The target is a minimum direct gap of 1.87 eV for Al2AsP (R3m), within 0.05 eV. We calculate with LDA in Elk 10.4.9 to locate the biaxial strain in the (0001) plane that gives it. The structures come from a prior relaxation with PBEsol. Runs are available at -1, 0, +1 and +2 % and at no other setting.

The search begins at 0 %, which gives 2.09 eV. The value lies above the target. With only one run, the direction is unclear, so a second run at +1 % follows and gives 1.97 eV.

A straight line through the two latest points meets the target near +1.8 %. At +2 %, the closest available setting, we obtain 1.74 eV. No available setting meets the tolerance. The neighbouring settings +1 % and +2 % bracket the target of 1.87 eV, yet both miss it. Of the two, +1 % comes closest at 1.97 eV. Linear interpolation places the target at about +1.4 %.